Targeting a specified minimum direct gap in Si4Ge (R3m) through control of shear strain between [11-20] and [1-100]

This search seeks the shear strain between [11-20] and [1-100] for which Si4Ge (R3m) has a minimum direct gap of 1.138 eV, with a tolerance of 0.010 eV. Each run is a PBEsol calculation performed in VASP 6.6.1. Within this study, a crystal can be evaluated at 0, +1.12, +2.25 and +3.38 % only.

The initial setting is 0 %. This gives 1.220 eV. The first run lay at the limit of the available settings, and its value is too high. Of the settings left, +2.25 % is taken next. The result is 1.109 eV. Since the target falls between the values obtained at 0 % and +2.25 %, an intermediate setting, +1.12 %, is chosen next. This yields 1.168 eV. The adjacent settings +1.12 % and +2.25 % enclose the target of 1.138 eV between their results, and no further setting lies between them. Neither result is within the tolerance. The closest result is that of +2.25 %, 1.109 eV, and a straight line between the two reaches the target near +1.7 %.